### Finding the biaxial strain in the (001) plane at which FeNiSi2 (P2_1) has the volume per atom we want

Which biaxial strain in the (001) plane brings the volume per atom of FeNiSi2 (P2_1) to 10.376 Å³? We accept anything within 0.020 Å³. To find out, we run MACE-MPA-0 in MACE. Nothing between the listed points is computed. The available settings are -4.5, -3, -1.5 and 0 %.

The first run is at 0 %. It gives 10.722 Å³. Right now we are too high. From physics, stretching a crystal usually gives it more volume. So the next run should use -1.5 %. That run gives 10.534 Å³.

Use the last two points for a linear estimate. That gives about -2.8 %. The available setting nearest to it is -3 %, with 10.372 Å³. This is close enough to 10.376 Å³. We are done, after three runs.